This section describes a search among 15 crystals that contain cadmium for a band gap of 3.71 eV, within a tolerance of 0.10 eV. Each candidate was calculated in turn with HSE06@PBE as implemented in GPAW. The crystal structures used here had been relaxed beforehand with PBEsol. We list below the mean atomic mass of all candidates, which is known beforehand.

\begin{tabular}{lrr}
\hline
candidate & structure & mean atomic mass (u) \\
\hline
Nb2ZnCdSe7 & C2 & 83.3 \\
HfCdO3 & Cm & 67.8 \\
MgZnCd2Te4 & Pmm2 & 103.1 \\
CdGeO3 & R-3 & 46.6 \\
ZnCdSe2 & P6\_3mc & 83.9 \\
NaLaZn3CdP4 & Pm & 59.4 \\
BaCdW2O8 & I-4 & 62.1 \\
Cd3Te2S & I-4m2 & 104.1 \\
Mg4ZnCdO6 & C2/m & 30.9 \\
Cd2TeS & P-4m2 & 96.1 \\
MgCdSn2P4 & I-4 & 62.3 \\
Zn6Cd2TeSeS6 & Pm & 63.5 \\
Cd2P3I & C2/c & 74.1 \\
SrCd3F8 & Pm-3m & 48.1 \\
MgZn2Cd3O6 & Cm & 49.0 \\
\hline
\end{tabular}

Earlier results for crystals that contain cadmium show that those with a higher mean atomic mass mostly have a smaller band gap. We use this to guide the choice of candidates.

1. A first calculation for Cd2TeS gives 1.24 eV.
2. The result falls short of the target, which points to a crystal with a lower mean atomic mass. For BaCdW2O8, with 62.1 u, the value is 4.46 eV.
3. Fitting a straight line to the last two results gives a mean atomic mass of about 70.0 u for the target. The next candidate is HfCdO3 (67.8 u), the nearest one remaining, which gives 3.72 eV.

The search is complete: this is the crystal being looked for.